We want to know at which thickness of a film with (110) faces the mean nearest-neighbour distance of CaO (rock salt) reaches 2.28 Å, within 0.01 Å. We answer this with PET-MAD-S 1.6 calculations in UPET 0.3.1. Runs are available at 3.4, 6.8, 10.2 and 13.7 Å and at no other settings.

At 3.4 Å, the starting point, the calculation yields 2.16 Å. With the starting setting at the edge of what is available and its result below the target, the search can only proceed in one direction. It moves to 10.2 Å, where the calculation returns 2.28 Å. This is within the tolerance, so the search is complete.